Finding the share of Ge replaced by C that gives Si3Ge4Sn (Amm2) a chosen lattice parameter c

We want the share of Ge replaced by C at which Si3Ge4Sn (Amm2) has a lattice parameter c of 9.3414 Å, within 0.0600 Å. To find it, runs are made with MACE-MPA-0 in MACE. A run may be requested at 0, 62.5, 87.5 and 100 %, but not at any other setting.

A first calculation at 100 % yields 9.1908 Å. With the first run already at an end of the range and its value too low, there was just one direction left to go. Moving that way to 62.5 % gave 10.5458 Å.

The results at 62.5 % and 100 % bracket the target. The next run is therefore at 87.5 %, between them, and yields 9.4863 Å. No available setting meets the tolerance. The neighbouring settings 87.5 % and 100 % give results on either side of 9.3414 Å, and the closest is 87.5 %, at 9.4863 Å. Interpolating linearly between them, the target would be reached at roughly 94 %.